At what biaxial strain in the (0001) plane does the band gap of Ba2CuO2F (R-3m) reach 2.295 eV, to within 0.007 eV? This question is addressed here by calculations with PBEsol in VASP 6.6.1. The set of settings at which calculations were possible is limited to -1, 0, +1 and +2 %.

The starting point is +1 %, for which the calculation returns 2.210 eV.
This value is too low. Since a single run does not indicate in which direction to proceed, a second calculation is made at +2 %, which yields 2.152 eV.
A linear estimate from the last two runs places the target near -0.5 %. The closest setting that can be used is 0 %, and there the value is 2.274 eV.
The change was in the right direction but insufficient. Continuing in the same direction, a calculation at -1 % gives 2.309 eV.
Between the adjacent settings -1 % and 0 % the result passes the target of 2.295 eV, but neither lies within the tolerance. The nearest result is that of -1 %, namely 2.309 eV. By linear interpolation, the target would be reached at about -0.6 %.